### Screening crystals that contain yttrium by minimum direct gap

Among 12 crystals that contain yttrium, I looked for one with a minimum direct gap of 4.8 eV to within 0.1 eV, running PBE in CP2K on one candidate after the other.

The mean nearest-neighbour distance of each candidate is already known from earlier calculations:

| candidate | structure | mean nearest-neighbour distance (Å) |
|---|---|---|
| YIn3N4 | C2/m | 2.3610 |
| La2YGaO6 | R-3 | 2.1293 |
| LuYSi2O7 | C2 | 1.7506 |
| YInO3 | P3m1 | 2.2352 |
| Y2Te2Se | P-6m2 | 2.9543 |
| YNbO4 | I-4m2 | 2.0315 |
| YSc5InN7 | Cm | 2.2462 |
| Y2O3 | P-3m1 | 2.2857 |
| YAlSi2O7 | C2 | 1.7135 |
| YAlO3 | P3m1 | 1.9674 |
| YAl2N3 | Cm | 1.9569 |
| Lu2YScO6 | R32 | 2.0923 |

For crystals that contain yttrium, earlier results link a larger mean nearest-neighbour distance to a smaller minimum direct gap in most cases. This is used to pick the next candidate.

The search begins with Lu2YScO6, which gives 3.1 eV.

That is too low, so the next pick has a smaller mean nearest-neighbour distance: LuYSi2O7, with 1.7506 Å. It gives 4.8 eV.

That matches the target within the tolerance, so the search stops with this crystal.